The task is to find which of 13 crystals of space group P6_3/mmc has a mean nearest-neighbour distance of 2.469 Å, within 0.030 Å. The mean nearest-neighbour distance is calculated for one candidate at a time with SevenNet-l3i5 in SevenNet. The candidates and their known mean atomic mass are listed below.

```
candidate  mean atomic mass (u)
ScN                       29.48
PbClF                     87.22
Zr4AlN3                   54.24
CaRuO3                    37.83
TiCo2                     55.24
TlCuO2                    74.98
VMn2                      53.61
Mg2GaInO5                 34.79
Ta2Al3Ni                  83.59
Zr2VRe3                  132.00
Zn2AlInO5                 39.17
InNiAu                   123.49
Mn3Ge                     59.36
```

Earlier results show that for crystals of space group P6_3/mmc the mean nearest-neighbour distance is mostly larger when the mean atomic mass is higher. The choice of candidates follows this trend.

1. For the first candidate, PbClF, the mean nearest-neighbour distance comes out as 2.715 Å.
2. Since the value exceeds the target, the search moves to a lower mean atomic mass and takes Mn3Ge (59.36 u). Its result is 2.527 Å.
3. From the last two results, a linear estimate locates the target at a mean atomic mass of about 50.76 u. VMn2, at 53.61 u, is the closest candidate left and gives 2.356 Å.
4. With the value too low, the next choice is TiCo2, whose mean atomic mass of 55.24 u is higher. The calculation gives 2.472 Å.

This lies within the tolerance, which identifies this crystal as the one sought.